# How I found the biaxial strain in the (001) plane for a chosen mean nearest-neighbour distance in W2B (I4/mcm)

At what biaxial strain in the (001) plane does W2B (I4/mcm) reach a mean nearest-neighbour distance of 2.3561 Å, within 0.0020 Å? I worked it out with PBE calculations in the unnamed plane-wave code. Runs are only possible at -3, -2, -1 and 0 %, so I'll stick to those.

At 0 % the first calculation gives 2.3927 Å.

So far the value is too high. We know that stretching a crystal usually moves its atoms apart, so the next setting I tried was -2 %. It gave 2.3677 Å.

Fitting a straight line to the last two points puts the target near -2.9 %, so I ran the closest available setting, -3 %, and got 2.3558 Å.

That meets the target within the tolerance, after three runs.

Here are all the runs I just described, in the order I made them:

| strain (%) | mean nearest-neighbour distance (Å) |
|---|---|
| 0 | 2.3927 |
| -2 | 2.3677 |
| -3 | 2.3558 |